The aim is to find the strain along [100] under uniaxial stress for which Cd2Co3Ni3N2 (Pmmm) has a density of 8.716 g/cm³, to within 0.009 g/cm³. Calculations with PET-OMat-S, carried out in UPET, serve this purpose. Only the settings 0, +1.5, +3 and +4.5 % are accessible to calculation.

The starting point is 0 %, which gives 8.776 g/cm³. The result so far is too high. The relation that stretching a crystal usually lowers its density determines the side on which the search continues, and the calculation at +3 % yields 8.665 g/cm³. A straight line fitted to the last two values meets the target at approximately +1.6 %. The run at +1.5 %, the setting closest to this estimate, returns 8.721 g/cm³. With this result the target of 8.716 g/cm³ is met within the tolerance, and the search is complete.